Identifying a crystal with the required minimum direct gap from among crystals of space group Pmn2_1

We require a crystal, from 12 crystals of space group Pmn2_1, whose minimum direct gap is 1.17 eV (tolerance 0.10 eV). Each candidate is calculated in turn with GPAW at the LDA level. The geometries used here are those obtained from an earlier relaxation with PBEsol. Each candidate's mean atomic mass is known in advance, as shown here.

\begin{tabular}{lr}
\hline
candidate & mean atomic mass (u) \\
\hline
GaAlAs2 & 61.64 \\
AlGaO3 & 28.94 \\
InCd2AgS4 & 71.97 \\
Li3SbO4 & 25.82 \\
LiSbBr2F2 & 54.42 \\
CdSeO4 & 42.56 \\
Li3VO4 & 16.97 \\
AlHO2 & 15.00 \\
Ga2SeS & 62.62 \\
In2SeS & 85.17 \\
InHO2 & 36.96 \\
LiBiTeSe & 105.62 \\
\hline
\end{tabular}

The selection draws on earlier results for crystals of space group Pmn2_1, in which a higher mean atomic mass has mostly been accompanied by a smaller minimum direct gap.

Starting with Li3SbO4, the minimum direct gap comes out at 2.70 eV. Being too high, this points towards a higher mean atomic mass. The candidate LiSbBr2F2, with a mean atomic mass of 54.42 u, gives 2.85 eV. LiSbBr2F2 departs from the rule of thumb, its result lying further from the target, so the mean atomic mass alone is an imperfect guide. Since the value is too high, the search moves to a higher mean atomic mass and takes In2SeS (85.17 u), which yields 1.22 eV. That identifies the crystal sought. The search is complete after three runs.